# Pressure as a control parameter for the volume per atom of CaSc2NbO6 (R32)

This protocol describes a search for the pressure at which the volume per atom of CaSc2NbO6 (R32) equals 12.426 Å³ within 0.040 Å³. All runs use PET-OMat-S in UPET. In this protocol, the allowed settings are fixed to 0, 3, 6 and 9 GPa. Intermediate settings cannot be run.

The first run, at 0 GPa, gives 12.756 Å³. Known from physics: pressure lowers the volume per atom. With the current value too high, the search moves to 6 GPa and obtains 12.141 Å³.

A straight line through the last two runs reaches the target at about 3.2 GPa. The nearest available setting is 3 GPa, which gives 12.427 Å³. The target is reached within the tolerance after three runs, and the search is complete.